The question is which of 9 crystals that contain aluminium reaches a Debye temperature of 245.8 K, give or take 20.0 K. Each candidate gets its own PET-OMAD-S calculation in UPET 0.3.1.

Let's start from what we have: the mean nearest-neighbour distance of every candidate, known from earlier calculations.

```
candidate    structure  mean nearest-neighbour distance (Å)
TiTaAlW          F-43m                               2.7491
Al3GaSb4         P-43m                               2.6570
Hf3AlB8         P6/mmm                               2.0080
Sc4AlN5           R-3m                               2.1847
Al2Cu5Ag          R-3m                               2.4840
Al2CuPt          P-6m2                               2.5818
ZnAl4As4S          R3m                               2.4012
AlIn2BSb4           Cm                               2.5161
AlGaCu10Hg4       Cmmm                               2.5517
```

Earlier results for crystals that contain aluminium show that those with a larger mean nearest-neighbour distance mostly have a lower Debye temperature. We can use that to guide the choice.

1. We start with Al2CuPt, and its Debye temperature comes out at 313.8 K.
2. The value being too high, the search turns to Al3GaSb4, which has a larger mean nearest-neighbour distance (2.6570 Å). Its calculated value is 269.2 K.
3. The linear estimate from the last two results says mean nearest-neighbour distance should be about 2.6965 Å. We take TiTaAlW, with 2.7491 Å, the closest left, and get 257.4 K.

That matches the target of 245.8 K within the tolerance, so this crystal is the one we wanted.